Selection of crystals that contain yttrium with a given shear modulus

Among 11 crystals that contain yttrium, a crystal with a shear modulus within 4.00 GPa of 17.98 GPa is sought. Each candidate is calculated in turn with PET-OMAD-S, using UPET 0.3.1.

Earlier calculations give the volume per atom for every candidate, as shown in the following table.

```
candidate,volume per atom (Å³)
YSc2InN4 (I-4m2),12.34
YAl (CsCl type),22.62
Y2BiAs (P4/mmm),27.13
Y2SbP (P4/mmm),25.48
Y2Sc4AlN7 (C2/m),11.72
YPtSb (half-Heusler),23.23
YTaGa3Ag3 (P-4m2),17.78
LaYS2 (P4/mmm),22.55
Y6ScAlN8 (C2/m),13.17
YAlRh3 (cubic perovskite),17.65
LaY (P4/mmm),32.57
```

Since earlier results for crystals that contain yttrium mostly pair a larger volume per atom with a lower shear modulus, the candidates are chosen accordingly.

The search begins with YPtSb. Its shear modulus is 52.41 GPa. The value is too high, so we turn to Y2SbP, whose volume per atom is larger at 25.48 Å³. Its result is 43.60 GPa. From a straight line through the two latest results, the target corresponds to a volume per atom of roughly 32.02 Å³. Among the remaining crystals, LaY (32.57 Å³) is closest. Its result is 10.81 GPa. This lies below the target. With its smaller volume per atom of 27.13 Å³, Y2BiAs is calculated next and gives 39.14 GPa. After four runs, the search was closed without finding the sought crystal. The results indicate that a match requires volume per atom from 27.13 Å³ to 32.57 Å³. None of the candidates not yet computed lies within these bounds. The best result was 10.81 GPa, obtained for LaY.